**Control of the volume per atom of Mg2GeSnO6 (Cm) by way of the biaxial strain in the (100) plane**

The aim is to find the biaxial strain in the (100) plane at which Mg2GeSnO6 (Cm) has a volume per atom of 11.739 Å³, to within 0.020 Å³. Each run uses PBEsol in VASP. The accessible settings are limited to -1.6, -0.8, 0, +0.8 and +1.6 %.

A first calculation at 0 % yields 11.824 Å³.

The current result is too high, and stretching a crystal usually gives it more volume. This points to -0.8 % as the next setting. The run there gives 11.739 Å³.

The search ends here, after two runs. The result is within the tolerance.